Here the task is to find which strain along [010] under uniaxial stress gives ZrHfSn2S8 (C2/m) a volume per atom of 22.855 Å³, within 0.005 Å³, and MACE-MPA-0+D3(BJ) calculations in MACE do the work. We're limited here, because the only settings available for a run are -0.5, 0, +0.5 and +1 %.

The first run is at 0 %, and it comes out at 22.890 Å³.

What we have so far is too high. Physics helps here: stretching a crystal usually gives it more volume. Following that, the next setting is -0.5 %, and it gives 22.853 Å³.

That is close enough, and with two runs made the search is finished.